# How the pressure can be chosen to give Al2Ru (Fddd) a required Poisson's ratio

Our question concerns Al2Ru (Fddd): for which pressure is its Poisson's ratio equal to 0.252, within a tolerance of 0.001? We answer it by calculation, using VASP with PBEsol. The calculations can be carried out only at the following settings: 0, 2, 4 and 8 GPa.

To begin with, we try 8 GPa, and the result is 0.257. Since the first run sat at the edge of the available settings and its value was too high, the remaining settings all lie on one side. Of these, 4 GPa is tried next and gives 0.252. The value of 0.252 at 4 GPa lies within the tolerance of the target, 0.252, so no further runs are required. The search took two runs.